I search for the share of S replaced by Se that gives MgS (rock salt) a volume per atom of 20.8 Å³ (tolerance 0.2 Å³), calculating with PET-OMat-S in UPET 0.3.1. Runs are possible at 0, 50, 75 and 100 % only, so I have to work with those points.

At 75 % the first run gives 20.2 Å³. Too low. With a single run I cannot tell the direction, so I make a second run at 50 %, which gives 19.4 Å³. Drawing a straight line through the last two results, I expect the target near 94 %. I run the closest setting, 100 %, and get 20.9 Å³. That is inside the tolerance, and I need no further runs.

I list the runs above again in the table, in the order in which they were made.

| share replaced (%) | volume per atom (Å³) |
|---|---|
| 75 | 20.2 |
| 50 | 19.4 |
| 100 | 20.9 |